# The share of Ni replaced by Fe that gives CoNi (WC type) a chosen net spin moment per atom

Task: find the share of Ni replaced by Fe at which the net spin moment per atom of CoNi (WC type) reaches 1.205 μB, within 0.030 μB. Calculations with WC in Quantum ESPRESSO answer this. These calculations used structures already relaxed with PBEsol. At 0, 25, 50 and 75 % a run is possible, and at no other setting.

Run one: 25 %, giving 1.371 μB.

Too high so far. With a single point the direction is unknown, so 0 % is tried next, giving 1.210 μB.

Here the search ends, since the result is within the tolerance.